Among 13 crystals that contain aluminium, one with an effective hole mass of 0.39 mₑ to within 0.03 mₑ was sought. Candidates were calculated one at a time with r2SCAN in VASP 6.6.1. For reference, the table below lists the band gap of all candidates, taken from earlier calculations.

| candidate | structure | band gap (eV) |
|---|---|---|
| YSc2AlN4 | Cccm | 0.83 |
| AlB2Sb3 | Imm2 | 0.41 |
| AlBAs2 | I2_12_12_1 | 1.20 |
| ScAlO3 | C2/c | 4.52 |
| Al8In2SbAs4P5 | Cm | 1.08 |
| AlGaCu2Te4 | I-4 | 0.96 |
| Zn4AlGaAg2Se8 | Amm2 | 1.43 |
| AlCdNO | Pmc2_1 | 1.15 |
| Al2GaIn2As5 | R3m | 0.61 |
| AlGa3InSbAs4 | Cm | 0.55 |
| Al3CuAs2S2 | P-4m2 | 1.64 |
| AlGa2In2P5 | R3m | 1.18 |
| Y2AlInN4 | P3m1 | 1.49 |

Among crystals that contain aluminium, a larger band gap has mostly gone with a larger effective hole mass in earlier results, and the choice of candidates follows this trend.

To begin, AlB2Sb3 is taken, giving an effective hole mass of 0.18 mₑ. Below target. Next is AlCdNO, chosen for its larger band gap (1.15 eV), with the result 1.07 mₑ. The linear estimate based on the last two results is a band gap of about 0.58 eV. Of the candidates not yet calculated, AlGa3InSbAs4 (0.55 eV) lies nearest and yields 0.11 mₑ. Since the value is below the target, the next choice is Al8In2SbAs4P5, whose band gap is larger at 1.08 eV. The result is 0.37 mₑ. Hence this crystal is the one being looked for, and no further candidates need to be examined.